### Finding the strain along [0001] under uniaxial stress that gives Cu2TeSe (P-6m2) the wanted Fermi velocity

For Cu2TeSe (P-6m2), the Fermi velocity is to be brought to 6.887 ×10⁵ m/s, within 0.006 ×10⁵ m/s, by varying the strain along [0001] under uniaxial stress. Calculations with PBEsol in VASP supply the values. The accessible settings are limited to -1.6, -0.8, 0, +0.8 and +1.6 %.

The search begins at 0 %, which gives 6.849 ×10⁵ m/s. The result lies below the target. To learn which way to move, a second run is made at -1.6 %. It gives 6.887 ×10⁵ m/s. With the target at 6.887 ×10⁵ m/s, the result falls within the tolerance. The search therefore stops.